**Log: screening crystals that contain sulfur by mean nearest-neighbour distance**

Target: a mean nearest-neighbour distance of 2.7038 Å, within 0.0200 Å, among 11 crystals that contain sulfur. Calculations are PBE in the unnamed plane-wave code, one candidate per run. For each candidate I already have the mean atomic mass:

| candidate | structure | mean atomic mass (u) |
|---|---|---|
| Al4As2S3 | P-6m2 | 39.3 |
| NaNdS2 | R-3m | 57.8 |
| Zn4SeS3 | Amm2 | 54.6 |
| Cs2S | P6_3/mmc | 99.3 |
| Mg2Zn2Cd2Se5S | P3m1 | 69.3 |
| Pb4SeS3 | R-3m | 125.5 |
| CeS | rock salt | 86.1 |
| Zr3HfS8 | I-42m | 59.1 |
| NaY2ScS4 | C2/m | 46.7 |
| SeS | P4/mmm | 55.5 |
| Mg2Cd4Se5S | P3m1 | 77.1 |

For crystals that contain sulfur, earlier results suggest that when the mean atomic mass is higher, the mean nearest-neighbour distance is mostly larger as well. That guides my next pick. First run: NaNdS2, with a mean nearest-neighbour distance of 2.8672 Å. That is too high, so next is a crystal with a lower mean atomic mass: NaY2ScS4, at 46.7 u. It gives 2.6980 Å. This is within tolerance, so the search ends here after two runs.